**A search of crystals with the Heusler structure for a given minimum optical phonon frequency**

Problem: find one of 12 crystals with the Heusler structure with a minimum optical phonon frequency of 58 cm⁻¹, allowing 6 cm⁻¹. Calculations use PBEsol in VASP, one candidate at a time.

For each candidate, the volume per atom from earlier calculations is:

| candidate | volume per atom (Å³) |
|---|---|
| MnAlCo2 | 11.1 |
| Cd2AgAu | 18.2 |
| Ac2ZnSn | 30.8 |
| Mg2CdAg | 18.9 |
| AlGaCo2 | 11.3 |
| LuInCu2 | 16.8 |
| Li2TiAl | 14.5 |
| GaNi2Ru | 12.0 |
| LuInPd2 | 18.1 |
| Lu2MgAl | 22.4 |
| NaHg2Bi | 25.3 |
| LiTa2Mo | 15.9 |

For crystals with the Heusler structure, earlier results indicate that the minimum optical phonon frequency is mostly lower where the volume per atom is larger. The choice of candidates follows this trend.

The first candidate is LiTa2Mo. Its minimum optical phonon frequency comes out as 106 cm⁻¹.

This result is too high. A crystal with a larger volume per atom is tried next. That is Mg2CdAg, with a volume per atom of 18.9 Å³. It gives 79 cm⁻¹.

A linear estimate based on the last two runs points to a volume per atom of about 21.2 Å³. Lu2MgAl, at 22.4 Å³, is the nearest remaining choice and gives 106 cm⁻¹.

This departs from the rule of thumb, since the result for Lu2MgAl moved away from the target. The volume per atom is not all that counts. The search continues. Since the result is above the target, a crystal with a larger volume per atom comes next. NaHg2Bi, at 25.3 Å³, gives 55 cm⁻¹.

Since this agrees with the target 58 cm⁻¹, the crystal sought has been found.